This run series determines the share of Te replaced by S at which the lattice parameter c of KLiTe (P4/nmm) reaches 7.629 Å, within 0.040 Å. Each run is a PBEsol calculation in Quantum ESPRESSO 7.5. Only the settings 0, 25, 50, 75 and 100 % are available for runs.

The search starts at 100 %. The result is 6.894 Å.
The first run used the setting at one end of the range, and its value is too low. Only settings on one side of it remain. The next run uses 75 %. It gives 7.107 Å.
The linear estimate through the two latest points is 14 %. Rounded to an available setting, this is 25 %. The calculation there gives 7.469 Å.
Fitting a straight line to the last two runs gives an estimate of 3 %. The run is made at 0 %, the nearest available setting. The result is 7.635 Å.
The target of 7.629 Å is reached within the tolerance. The search stops after four runs.